**Share of Ge replaced by Si required for a target mean nearest-neighbour distance in Cu2Ge (P4/nmm)**

The question addressed is at which share of Ge replaced by Si the mean nearest-neighbour distance of Cu2Ge (P4/nmm) comes to 2.3728 Å, within 0.0040 Å. It is answered with r2SCAN calculations in VASP. Calculations can be carried out at 0, 25, 50, 75 and 100 % and at no other settings.

The search is started at 0 %, where 2.4612 Å is obtained. 25 % was chosen next and gave 2.4215 Å. It was selected because the first run, made at an extreme setting, gave a value that was too high, which leaves only the settings on one side. A straight-line estimate through the last two points gives about 56 %. The nearest available setting is 50 %, and it yields 2.4061 Å. The direction of the last step was correct, though not sufficient. At 75 %, further along, 2.3881 Å is obtained. From a straight line through the two most recent results, the target is expected near 96 %. At 100 %, the closest available setting, 2.3734 Å is obtained. With this, 2.3728 Å is reached within the tolerance, and no further setting is tried.